Matching the in-plane stress of ZrPtSi (Pnma) to a target value through the biaxial strain in the (001) plane

At which biaxial strain in the (001) plane does the in-plane stress of ZrPtSi (Pnma) come to -11.774 GPa, within 1.000 GPa? This is determined with MACE-MPA-0 in MACE. Calculations are available for -3, -1.5, +1.5 and +3 % only.

A first run at +3 % gives 7.847 GPa. It is known that more stretching needs more tensile stress. As the current value is too high, -1.5 % is run next and gives -5.344 GPa. From the last two runs, a straight line suggests about -3.7 %. The closest setting available is -3 %, which yields -11.362 GPa. This is within the tolerance, and the search is ended.